## Screening of crystals that contain bromine for a given effective electron mass

Objective: an effective electron mass of 0.18 mₑ ± 0.01 mₑ among 8 crystals that contain bromine. Method: revPBE+D3(BJ) in CP2K, one candidate per run.

Starting point: band gap per candidate, from earlier calculations.

```
candidate,band gap (eV)
TlPbBr3 (cubic perovskite),1.43
Cs2Li2BrCl3 (P-4m2),4.96
Ca4SbBr2N (I-4m2),1.67
CsLiBrCl (P4/nmm),4.50
Cs2Li2Br3Cl (P4mm),4.48
CsAuBr3 (I4/mmm),0.40
Rb2SnPbBr6 (P4/mmm),0.92
SrHgPBr (Pmm2),0.35
```

For crystals that contain bromine, earlier results link a larger band gap to a mostly larger effective electron mass. The next candidate is chosen on that basis. The first candidate is CsAuBr3. Its effective electron mass comes out as 0.14 mₑ. The result is too low. Rb2SnPbBr6, with a larger band gap (0.92 eV), follows and gives 0.16 mₑ. The last two results, joined by a straight line, point to a band gap of roughly 1.44 eV. Next: TlPbBr3 (1.43 eV), result 0.18 mₑ. That matches the target of 0.18 mₑ, so this crystal is the one sought. The search is complete after three runs.